Problem: at which biaxial strain in the (100) plane does the minimum direct gap of ScAl3O6 (Cm) reach 4.253 eV, to within 0.010 eV? We answer this with vdW-DF-cx calculations in VASP. The structures used here were not relaxed with the same method: they had been relaxed with r2SCAN beforehand. Keep in mind that calculations are available only at 0, +1.2, +2.4 and +3.6 %, so the answer has to be one of these settings.

The calculation at +3.6 % comes out at 4.218 eV. A value that is too low at an extreme setting leaves only one direction open. Accordingly, +1.2 % was examined next, and it gave 4.324 eV. A linear estimate from the last two points puts the target near +2.8 %. We take the closest setting, +2.4 %, and obtain 4.277 eV. Between +2.4 % and +3.6 % there is no further setting to try, and neither of them is within the tolerance of the target, which lies between their results. The best we can report is +2.4 %, giving 4.277 eV. If we draw a straight line between the two results, it crosses 4.253 eV near +2.9 %.